**Which of the crystals of 5 elements has the wanted bulk modulus**

The task: among 8 crystals of 5 elements, find one with a bulk modulus of 59 GPa, within 5 GPa. Each candidate is calculated in turn with LDA in GPAW 26.7.0.

Each candidate has a known mean nearest-neighbour distance. These values come from earlier calculations and are listed below.

| candidate | mean nearest-neighbour distance (Å) |
|---|---|
| AgAuHgSiTe4 (I-4) | 2.61 |
| MgZnCdHgTe4 (I-4) | 2.66 |
| BaSrZrTiO6 (F-43m) | 2.14 |
| BaSrNbAlO6 (F-43m) | 2.09 |
| BaSrZrSnO6 (F-43m) | 2.20 |
| AlGaIn2Sb2As2 (Pmm2) | 2.55 |
| LaScAlBiO6 (R3) | 2.01 |
| BaSrTiSnO6 (F-43m) | 2.13 |

A rule from earlier results applies to crystals of 5 elements. Those with a larger mean nearest-neighbour distance mostly have a lower bulk modulus. So the mean nearest-neighbour distance guides the choice.

First up: BaSrZrTiO6, with a bulk modulus of 187 GPa. Too high. We move to a larger mean nearest-neighbour distance and pick MgZnCdHgTe4 (2.66 Å). The result is 47 GPa. Linear estimate: mean nearest-neighbour distance near 2.62 Å. Of the remaining crystals, AgAuHgSiTe4 is closest (2.61 Å). The calculation gives 58 GPa. Close enough. This is the crystal with a result near 59 GPa, and no more candidates are needed.